## Screening crystals of three elements by density

Using r2SCAN in GPAW 26.7.0, I calculate the density of 15 crystals of three elements one at a time until one gives 9.0 g/cm³ within 0.4 g/cm³.

The table gives the known mean atomic mass of each candidate.

```
candidate                   mean atomic mass (u)
TaSbO5 (P2/m)                                 55
NbW3Si8 (P2/m)                                72
Pt4SiGe3 (Pm)                                128
TiNiSn (half-Heusler)                         75
Pd2SiGe (P4mm)                                78
TiCrP (P-62m)                                 44
Al2GaP3 (P3m1)                                36
YNiC2 (Amm2)                                  43
Hf3BN2 (Immm)                                 96
TaW3Si8 (P2/m)                                80
Al2AsN (P-4m2)                                36
CaSiO3 (R-3c)                                 23
CsPbBr3 (cubic perovskite)                   116
NaScO2 (R-3m)                                 25
RbCdI3 (P6_3mc)                              116
```

In earlier results for crystals of three elements, the density mostly rises with the mean atomic mass, so a higher mean atomic mass points to a higher density. I picked candidates on that basis.

For Al2AsN, the first candidate, I get 3.8 g/cm³.

Too low, so next comes Hf3BN2 with a higher mean atomic mass of 96 u, giving 12.8 g/cm³.

A linear estimate from the last two results points to a mean atomic mass near 71 u. The closest remaining candidate is NbW3Si8, at 72 u, which gives 8.8 g/cm³.

This crystal meets the target of 9.0 g/cm³, which ends the search.